### Screening films that contain tin by work function

Which of 15 films that contain tin has a work function of 4.89 eV, within 0.10 eV? We calculate the work function for one candidate at a time with PBE in GPAW 26.7.0.

Earlier calculations provide the mean nearest-neighbour distance of every candidate. We collect them in the following table.

```
candidate          crystal structure                               film  mean nearest-neighbour distance (Å)
SnGeSiC(11-20)                  P3m1                              5.6 Å                               2.0633
CdCu2Sn(11-20)                 P-6m2                              8.4 Å                               2.5849
BaSn(001)                       Cmcm                              7.1 Å                               3.2960
GeSnBr(0001)                       –   7 Å, H-capped, Br at the surface                               2.5025
MnGeSn(100)                   P4/nmm                             10.8 Å                               2.5805
Li2AgSn(110)                 Heusler                              6.9 Å                               2.7656
Sn3Cl(111)                         –  12 Å, H-capped, Cl at the surface                               2.6126
CeY2Sn9(111)                       –              8 Å, Y at the surface                               3.2532
Al3Cu5Sn2(110)                     –            10 Å, Sn at the surface                               2.5921
GeSnC2(11-20)                    R3m                              5.1 Å                               1.7470
GeSn(10-10)                NiAs type                             14.2 Å                               2.8822
Cu2Au2SnSb(001)                    –            13 Å, Sb at the surface                               2.7473
Li2MgGe2Sn(11-20)                R3m                              6.8 Å                               2.7079
W5Si5Ge3Sn2(100)                   –             8 Å, Sn at the surface                               2.6123
Li5Sn2(0001)                    R-3m                              6.6 Å                               2.7194
```

Among films that contain tin, a larger mean nearest-neighbour distance has mostly gone together with a smaller work function in earlier results. This helps us decide which candidate to try.

Our first choice is GeSn(10-10). Its work function is 4.31 eV. Since this falls short, the next candidate should have a smaller mean nearest-neighbour distance. We take W5Si5Ge3Sn2(100), with 2.6123 Å, and get 4.53 eV. A straight line through the last two results puts the target at a mean nearest-neighbour distance of about 2.1706 Å. Of the candidates left, SnGeSiC(11-20) comes nearest (2.0633 Å), and it gives 4.89 eV. So this is the crystal in question, and no further candidates need to be checked.